**Matching a wanted formation energy within crystals of four elements**

The task is to find, among 10 crystals of four elements, a crystal whose formation energy is −2.8365 eV/atom within 0.1000 eV/atom. Calculations with r2SCAN in VASP 6.6.1 treat one candidate after another.

Earlier calculations give the mean nearest-neighbour distance of each candidate:

```
candidate    structure  mean nearest-neighbour distance (Å)
Ta3WSi2Ge2          Pm                               2.5909
Si2GeSnTe8          P3                               2.5496
Ba3Nb2SnO9    P6_3/mmc                               2.1605
MgCoPI            Pmm2                               2.4314
BaCaTi2O6        Fm-3m                               2.1293
CoNi2Pt3Si3      I-4m2                               2.3953
CrGe2SeS2         Immm                               2.6326
CdSn2Te2Se        P3m1                               3.0189
BaCaSnO4        Cmc2_1                               2.1684
Cs2PbPBr          Cmmm                               3.1170
```

Previous work on crystals of four elements shows that their mean nearest-neighbour distances and formation energies mostly increase together, which guides the selection.

1. The calculation for MgCoPI, the first candidate, gives −0.3560 eV/atom.
2. Since the value exceeds the target, BaCaTi2O6 follows, with a smaller mean nearest-neighbour distance of 2.1293 Å. It yields −3.4189 eV/atom.
3. The last two results, joined by a straight line, reach the target at a mean nearest-neighbour distance of about 2.1867 Å. Next comes BaCaSnO4, the closest left at 2.1684 Å, which gives −2.6054 eV/atom.
4. Too high. The next candidate should have a smaller mean nearest-neighbour distance, so we take Ba3Nb2SnO9 (2.1605 Å). Its result is −2.8949 eV/atom.

This result lies within the tolerance, which identifies the crystal being searched for.